**A wanted mean nearest-neighbour distance among crystals that contain chromium**

Among 11 crystals that contain chromium, I want one whose mean nearest-neighbour distance is 2.604 Å, within 0.030 Å. I run PBEsol in VASP, one candidate after another. I already have the mean atomic mass for each candidate. It is listed here:

```
candidate    structure  mean atomic mass (u)
MnCrB8            P2/m                 19.34
VCr2O4          spinel                 31.28
MnCrGe        P6_3/mmc                 59.85
ZrHfCr2C2N2       P3m1                 53.22
CrFeSb2          P-3m1                 87.84
CrFeTe2           Pmma                 90.76
NbCrCN          P4/mmm                 42.73
NbCr2Ga           Ama2                 66.66
MgCr2O4       I4_1/amd                 27.47
Cr2Ga           I4/mmm                 57.91
CrCuSn2O6           R3                 44.90
```

I rely on a trend seen in earlier results for crystals that contain chromium: a higher mean atomic mass usually means a larger mean nearest-neighbour distance.

NbCrCN comes first. It gives 2.095 Å. Below target. The next choice is CrFeSb2, with a higher mean atomic mass of 87.84 u, giving 2.590 Å. This crystal fits, which ends the search.